In this part I wanted to find out at which biaxial strain in the (100) plane the strain normal to the plane of Pb3O4 (Pbam) reaches -0.36 %, within 0.09 %. To answer this I ran calculations with PET-OMat-S in UPET. Runs were possible only at -1.5, -0.75, +0.75 and +1.5 %, so I had to choose from these values.

My first run, at -1.5 %, gave 0.99 %. Because a crystal that is stretched in a plane usually gets thinner across it, and my value was too high, I tried -0.75 % next and obtained 0.46 %.

A straight line through the last two runs reaches the target at about +0.41 %. The nearest setting I could use was +0.75 %, and it gave -0.41 %. That is close enough to the target of -0.36 %, and the search ended after three runs.